The search ran over 12 crystals that contain gold, looking for a density of 4.57 g/cm³ within 0.30 g/cm³. Candidates were calculated one after another with PBEsol in GPAW 26.7.0.

The table below gave the mean atomic mass of each candidate, known before the search started.

```
candidate,structure,mean atomic mass (u)
AlAuTeSe,P4/nmm,108
CuAuSn2,P-31m,124
Zn2AuIrGe2,R3m,111
Lu4Ag2AuIr,R-3m,163
Au2BrCl,Amm2,127
GaAu,Pnma,133
K2AuP,Cmcm,77
GaInAu2S4,I-42m,88
MnZn2Au,P4/mmm,96
LuYAu6,R-3m,181
AuBiSe2,P3m1,141
AuBiS2,P3m1,118
```

We relied on a trend from earlier results for crystals that contain gold: a higher mean atomic mass mostly came with a higher density. First up was GaInAu2S4. Its density was 6.54 g/cm³. It was too high, so we went for a crystal with a lower mean atomic mass. That was K2AuP, at 77 u, and it came out at 4.65 g/cm³. That matched 4.57 g/cm³, which made this the crystal we had been after.